A search by density among crystals of four elements

We search 11 crystals of four elements for one whose density equals 3.69 g/cm³ within 0.10 g/cm³. Each candidate in turn gets a calculation with AM05 in Quantum ESPRESSO 7.5.

Each candidate comes with a known mean atomic mass, as listed below:

| candidate | structure | mean atomic mass (u) |
|---|---|---|
| SiGeN2O | P2_1 | 29 |
| AlGaIn2Se6 | P-6m2 | 80 |
| Be3HgSeS3 | P3m1 | 50 |
| Ba2MnWO6 | Fm-3m | 61 |
| GaInSbAs | R3m | 95 |
| Zn3HgSeS3 | P3m1 | 71 |
| ZnCdTeSe | Pmm2 | 96 |
| Hf2NbC2N | P3m1 | 81 |
| Sc2SiGeO7 | Cm | 28 |
| MgHgTeSe | R3m | 108 |
| La2LuYO6 | P3m1 | 64 |

Among crystals of four elements, a higher mean atomic mass mostly goes with a higher density, as earlier results show. The search uses this to choose its candidates.

We begin with Hf2NbC2N and obtain 11.67 g/cm³.

This is too high, so the next candidate has a lower mean atomic mass: SiGeN2O, with 29 u. It gives 3.70 g/cm³.

The crystal thus fulfils the condition, and the search ends after two runs.